Calculations with PBE in VASP 6.6.1, performed for one candidate at a time, were used to find which of 10 crystals of three elements has a volume per atom of 7.59 Å³, within 0.30 Å³.

For every candidate, the mean atomic mass is available beforehand, as listed below.

| candidate | mean atomic mass (u) |
|---|---|
| LaLuH6 (R-3m) | 40 |
| Cr2TlCo (Heusler) | 92 |
| AlCo2O4 (spinel) | 30 |
| Tb3Cr11C4 (Cmmm) | 61 |
| B3PN2 (Imm2) | 15 |
| SrSnO3 (Cmcm) | 51 |
| In8As7P (Pm) | 92 |
| HfNb5N6 (C2/m) | 61 |
| CrMoO4 (Cmmm) | 35 |
| Al2CoPt3 (Pmma) | 116 |

Among crystals of three elements, a higher mean atomic mass has mostly gone with a larger volume per atom in earlier results. The search was guided by this relation.

1. For HfNb5N6, the first candidate, the calculated volume per atom is 10.97 Å³.
2. Being too high, the value calls for a lower mean atomic mass. For LaLuH6, with 40 u, the result is 9.29 Å³.
3. Following the linear estimate of about 19 u for the mean atomic mass, the next candidate was B3PN2 (15 u), which yields 7.78 Å³.

No other candidates were needed, because this crystal meets the target of 7.59 Å³ within the tolerance.